We now seek, among 10 crystals of three elements, a crystal with a Debye temperature of 349.21 K, allowing 10.00 K. The Debye temperature is obtained with PET-OMat-S in UPET for one candidate after another.

We begin from the volume per atom of the candidates, available from earlier calculations and listed below.

```
candidate  structure  volume per atom (Å³)
TiVO4             Pc                 10.54
HfNbO4            Pc                 11.54
LiVSe2          R-3m                 18.64
Mg3ZnSe4       P-43m                 26.13
LaMg2Pd9        R-3m                 18.05
Ti3WSi8         Amm2                 14.31
TaReW2         F-43m                 16.29
NiPtSi2       Pmn2_1                 13.83
NaInS2          R-3m                 21.61
CuAuSn2        P-3m1                 21.62
```

Among crystals of three elements, a larger volume per atom has mostly gone together with a lower Debye temperature in earlier results, and the search makes use of this. First we calculate Mg3ZnSe4, which gives 255.01 K. Too low. Following the rule of thumb, we choose CuAuSn2, whose volume per atom of 21.62 Å³ is smaller, and find 186.30 K. Against expectation, CuAuSn2 ends up further from the target. The volume per atom is a guide, not a law, and the search continues. To bring the value up, we move to a smaller volume per atom and take LaMg2Pd9, at 18.05 Å³. The calculation gives 232.73 K. Since the value is too low, the next candidate is Ti3WSi8, with a smaller volume per atom of 14.31 Å³. Its result is 535.93 K. The two latest results, taken on a straight line, point to a volume per atom of roughly 16.61 Å³. We choose TaReW2, whose volume per atom of 16.29 Å³ is the nearest remaining, and obtain 353.77 K. With this, the crystal that matches the target of 349.21 K has been found.